At which biaxial strain in the (010) plane does the density of Ga3InO6 (Cm) reach 6.11 g/cm³, give or take 0.01 g/cm³? Calculations with PBE in the unnamed plane-wave code can answer that. Only -3, -2, -1 and 0 % are available as settings for the runs.

The search opens at 0 %, with a result of 5.87 g/cm³. The value so far is too low. Since stretching a crystal usually lowers its density, the next setting to try is -2 %, which gives 6.03 g/cm³. A straight line through the last two runs reaches the target at about -3.0 %. The nearest available setting is -3 %, which gives 6.11 g/cm³. That is close enough, and the search ends.